Which of the crystals that contain oxygen has the wanted maximum zone-centre phonon frequency without LO shift

We search 14 crystals that contain oxygen for one with a maximum zone-centre phonon frequency without LO shift of 829.00 cm⁻¹, within 20.00 cm⁻¹. Each candidate is calculated separately with vdW-DF3-opt2 in Quantum ESPRESSO.

For each candidate, the mean nearest-neighbour distance is known from earlier calculations:

```
candidate	structure	mean nearest-neighbour distance (Å)
SiO2	CdI2 type	1.8041
SrRu2O6	P-31m	2.0035
Cd2SiO4	I4/mmm	1.9338
Ca2AuBrO2	R-3m	2.2752
Sr2SiO4	I4/mmm	2.0281
CO	P2_13	1.1344
Y4O	Pm-3m	2.6539
La3MgO	Pm-3m	2.7548
La4O	Pm-3m	2.7960
Ti2Pb2O5	P4/mmm	2.1371
Y3MgO	Pm-3m	2.5984
SiPb2O4	I4/mmm	2.0413
Ca2Ti2O5	P4/mmm	2.0918
Sc3AlO	Pm-3m	2.3574
```

In crystals that contain oxygen, a lower maximum zone-centre phonon frequency without LO shift mostly goes with a larger mean nearest-neighbour distance, according to earlier results. This guides the search. The search begins with Ca2Ti2O5. The result is 624.93 cm⁻¹. The value is below the target. We move to a smaller mean nearest-neighbour distance and try Cd2SiO4 (1.9338 Å), which gives 791.13 cm⁻¹. The linear estimate is a mean nearest-neighbour distance of about 1.8978 Å. The closest remaining candidate is SiO2, at 1.8041 Å, which gives 828.44 cm⁻¹. This crystal is the one we were looking for.